Among 11 crystals of space group P3m1, we look for a shear modulus of 58.2 GPa, allowing 4.0 GPa. Candidates are calculated one after another with PET-MAD-S 1.6 in UPET 0.3.1. From earlier calculations, the candidates have the following values of volume per atom.

| candidate | volume per atom (Å³) |
|---|---|
| YScInN3 | 12.8 |
| SiPbP2 | 27.7 |
| Hf2TaNbN4 | 11.0 |
| Mg4TeSe3 | 28.1 |
| Zn2Be2SeS3 | 17.7 |
| Al2In4As3N3 | 19.6 |
| MgZrN2 | 12.7 |
| Zn4SeS3 | 20.4 |
| AgPdSnSb | 22.2 |
| Al3AsN2 | 13.6 |
| In6SbAs3N2 | 24.6 |

We are guided by a trend from earlier results for crystals of space group P3m1: a larger volume per atom mostly comes with a lower shear modulus.

1. Our first calculation, for Zn4SeS3, yields 32.6 GPa.
2. The value is too low, and Zn2Be2SeS3, having a smaller volume per atom of 17.7 Å³, is therefore examined. It gives 43.4 GPa.
3. Fitting a straight line to the last two results gives a volume per atom near 14.0 Å³. Running Al3AsN2, at 13.6 Å³, yields 59.9 GPa.

This crystal fits the search, and no further candidates need to be checked.